Crystals of space group I-42m screened by minimum direct gap

Goal: a minimum direct gap of 2.95 eV, with a tolerance of 0.10 eV. Candidates: 13 crystals of space group I-42m. Method: HSE06 in VASP 6.6.1, one crystal per run. All crystals were relaxed with PBE first.

Candidates with their known mean atomic mass:

| candidate | mean atomic mass (u) |
|---|---|
| LiLaTi2O6 | 33.8 |
| HfAg4S4 | 82.0 |
| Na3PS4 | 28.5 |
| K3PS4 | 34.6 |
| Zr2TiSnO8 | 39.8 |
| ZnIn2Se4 | 87.3 |
| Cu2ZnSnSe4 | 78.4 |
| NaMn2InSe4 | 70.4 |
| Li3PSe4 | 46.0 |
| Zr2GeSnO8 | 41.8 |
| Mn2InCuTe4 | 99.8 |
| Li3PS4 | 22.5 |
| HfAu4S4 | 121.6 |

For crystals of space group I-42m, a higher mean atomic mass has mostly come with a smaller minimum direct gap in earlier results, and the choice uses this. Zr2TiSnO8 comes first, with a minimum direct gap of 3.65 eV. The last result is above the target, so the search moves to a higher mean atomic mass. Li3PSe4, with 46.0 u, gives 2.91 eV. The search ends here, after two runs. This crystal is the one sought.